# Finding the biaxial strain in the (100) plane at which GaCuSeS (Cc) has the wanted density

Using RPBE in SIESTA, we search for the biaxial strain in the (100) plane that brings the density of GaCuSeS (Cc) to 4.398 g/cm³, accepting any result within 0.020 g/cm³. The calculations can be done at -2.4, -1.2, 0, +1.2 and +2.4 % and at no other settings.

The search begins at −2.4 %, with a result of 4.698 g/cm³. Our current value was too high. Physics helps here: stretching a crystal usually lowers its density. That fixes the side of the next setting, 0 %, and the run there gave 4.543 g/cm³. A straight line through the last two runs reaches the target at about +2.2 %. The nearest setting available is +2.4 %, and it gives 4.393 g/cm³. This lies close enough to the target value of 4.398 g/cm³, so no further runs are needed.